The aim is to find which of 10 crystals of space group P6/mmm has a density of 12.91 g/cm³, to within 0.30 g/cm³. The density is calculated with HSE06 in the unnamed code, one candidate at a time.

The mean atomic mass of each candidate is already known and is listed below.

| candidate | mean atomic mass (u) |
|---|---|
| IrSn | 155 |
| SrGa2Au3 | 136 |
| Ta4Al3 | 115 |
| NiGe | 66 |
| InFe | 85 |
| BaGa2 | 92 |
| CdRe3Ge2 | 136 |
| Ti4Al3 | 39 |
| Nb4Al3 | 65 |
| Cu2Mo | 74 |

Previous work on crystals of space group P6/mmm shows that a higher mean atomic mass usually goes with a higher density. Within crystals of space group P6/mmm, this serves as a guide when choosing which candidate to calculate. The search starts with Cu2Mo, which gives 9.56 g/cm³. Too low, so the search moves to a higher mean atomic mass. Ta4Al3, at 115 u, yields 11.54 g/cm³. This is too low, so the next candidate has a higher mean atomic mass: SrGa2Au3, with 136 u. It gives 10.89 g/cm³. The result for SrGa2Au3 moved away from the target, against the rule of thumb, so mean atomic mass is not all that counts. The search continues. Since the result falls short of the target, IrSn is chosen next for its higher mean atomic mass of 155 u. Its value is 13.17 g/cm³. The crystal sought has therefore been found, after four runs.